### Locating a chosen substitution energy within tin-doped crystals

The aim of this search is a substitution energy of 0.9 eV within 0.1 eV among 11 tin-doped crystals. The substitution energy of each candidate was calculated individually with r2SCAN in the unnamed plane-wave code. The table below gives the distance to the site's neighbours of every candidate, taken from earlier calculations.

\begin{tabular}{lrrr}
\hline
candidate & crystal structure & defect & mean distance to neighbours (Å) \\
\hline
Al3NiCuPt & R3m & Sn-doped, cell of 24 atoms & 2.76 \\
AlGaB4N6 & Cm & Sn-doped, cell of 72 atoms & 2.01 \\
AlIn5Sb2P4 & P3m1 & Sn-doped, cell of 36 atoms & 2.73 \\
NbAl10Mo & R-3 & Sn-doped, cell of 48 atoms & 2.88 \\
CoNi3MoSi7 & R3m & Sn-doped, cell of 36 atoms & 2.47 \\
BaCu4As2 & R-3m & Sn-doped, cell of 28 atoms & 2.65 \\
Zr5Ge3 & P6\_3/mcm & Sn-doped, cell of 32 atoms & 3.02 \\
Al8SbAs7 & C2 & Sn-doped, cell of 32 atoms & 2.71 \\
AlAgS2 & P3m1 & Sn-doped, cell of 36 atoms & 2.63 \\
PtS & P4\_2/mmc & Sn-doped, cell of 32 atoms & 2.51 \\
MnAl2Si & P6\_3/mmc & Sn-doped, cell of 32 atoms & 2.75 \\
\hline
\end{tabular}

Among tin-doped crystals, a larger distance to the site's neighbours has mostly gone with a lower substitution energy in earlier results, and I chose candidates accordingly.

The substitution energy of Sn-doped AlAgS2, the first candidate, is 2.8 eV. Since the result exceeds the target, the next candidate has a larger distance to the site's neighbours. I took Sn-doped NbAl10Mo (2.88 Å) and obtained 1.2 eV. A linear estimate from the last two points gives a distance to the site's neighbours of about 2.93 Å, so I chose Sn-doped Zr5Ge3, whose distance to the site's neighbours of 3.02 Å is the nearest among the remaining candidates. This gives 0.9 eV. That is within the tolerance of the target, and I stopped the search at this crystal.